## Searching crystals of space group P4/mmm for a chosen density

Using PBE in VASP, we search 12 crystals of space group P4/mmm for one with a density of 6.1 g/cm³, allowing a deviation of 0.3 g/cm³. Candidates are calculated one at a time. Before the search begins, the mean atomic mass is known for every candidate. The table lists these values.

| candidate | mean atomic mass (u) |
|---|---|
| Li4Al2Mo | 25 |
| CsDyPt | 163 |
| WGe5 | 91 |
| Ta | 181 |
| LaTiH3 | 38 |
| Si2BiTe2 | 104 |
| Na2Sb | 56 |
| CaI3 | 105 |
| InH | 58 |
| Pb | 207 |
| LiBi3 | 158 |
| ScHf2O2 | 87 |

Earlier results for crystals of space group P4/mmm show that those with a higher mean atomic mass mostly have a higher density. We use this to guide the choice of the next candidate.

First, we calculate Si2BiTe2. The result is 4.1 g/cm³.

That is too low. Moving to a higher mean atomic mass, we take CsDyPt, whose mean atomic mass is 163 u. Its result is 6.3 g/cm³.

Since this is close enough to 6.1 g/cm³, we have found the crystal and stop here after two runs.